Searching films with (110) faces for a wanted value of ionisation energy

The exercise asked which of 9 films with (110) faces had an ionisation energy of 4.8 eV, within 0.1 eV. The ionisation energy was calculated with HSE06 in VASP, one candidate at a time. Before these calculations, the crystal structures had been relaxed with LDA. The band gap of each candidate was already known from earlier calculations and is listed below.

```json
[
  {"candidate": "AlP(110)", "crystal structure": "zinc blende", "film": "9.6 Å", "band gap (eV)": 1.67},
  {"candidate": "BeSe(110)", "crystal structure": "zinc blende", "film": "3.6 Å", "band gap (eV)": 4.40},
  {"candidate": "AlSb(110)", "crystal structure": "zinc blende", "film": "15.2 Å", "band gap (eV)": 1.14},
  {"candidate": "CuAsN2(110)", "crystal structure": "I-42d", "film": "9.6 Å", "band gap (eV)": 0.52},
  {"candidate": "GaSb(110)", "crystal structure": "zinc blende", "film": "12.8 Å", "band gap (eV)": 1.08},
  {"candidate": "Cs2NaScF6(110)", "crystal structure": "Fm-3m", "film": "12.1 Å", "band gap (eV)": 7.79},
  {"candidate": "ScAlN2(110)", "crystal structure": "P4/mmm", "film": "10.7 Å", "band gap (eV)": 2.49},
  {"candidate": "ScInN2(110)", "crystal structure": "P4/mmm", "film": "6.8 Å", "band gap (eV)": 0.76},
  {"candidate": "CdTe(110)", "crystal structure": "zinc blende", "film": "11.4 Å", "band gap (eV)": 2.19}
]
```

For films with (110) faces, earlier results indicated that a larger band gap mostly went with a higher ionisation energy. We used this to choose among the candidates.

The search started with ScInN2(110). Its ionisation energy was 4.1 eV.

Since the value was below the target, the search moved to a larger band gap with AlP(110), at 1.67 eV, which gave 6.2 eV.

Treating the last two results as lying on a straight line suggested a band gap of about 1.06 eV, so GaSb(110), with 1.08 eV, was calculated next, yielding 4.8 eV.

With the value inside the tolerance around the target of 4.8 eV, this crystal was the answer, found after three runs.